**Finding the pressure that gives Nb2AlC (P6_3/mmc) a chosen lattice parameter c**

Problem: find the pressure for which the calculated lattice parameter c of Nb2AlC (P6_3/mmc) lies within 0.010 Å of 13.866 Å. Method: PBE, in the unnamed code. Only the following settings are available for runs: 0, 3, 6 and 12 GPa.

A first calculation at 0 GPa yields 13.940 Å. Our current result is too high. We know that pressure usually shortens the lattice parameters, and this tells us to move to 3 GPa. There the value is 13.867 Å. Since this is within the tolerance, the search is finished after two runs.